Calculations with PBEsol in the unnamed plane-wave code serve to locate the share of S replaced by Se at which GaAg2BS4 (I-4) reaches a volume per atom of 20.963 Å³, within 0.200 Å³. Runs are possible at 0, 25, 50, 75 and 100 % only, so the answer has to be one of these settings.

The search begins at 0 %, with a result of 18.254 Å³. Starting at the edge of the range produced a result that was too low. The search therefore continues on the one remaining side with 25 %, for which the calculation gives 18.889 Å³. That step was in the right direction yet too small. Going further, to 50 %, gives 19.721 Å³. The last step went the right way but not far enough, so the next run is at 100 %, further on. It gives 21.400 Å³. The runs at 50 % and 100 % lie on either side of the target, so 75 % is chosen next. The result is 20.393 Å³. Since the target of 20.963 Å³ falls between the results for 75 % and 100 %, and no setting lies between these two, no run can meet the tolerance. Setting 100 % gives the closest value, 21.400 Å³. Interpolating linearly, the target would be reached at about 89 %.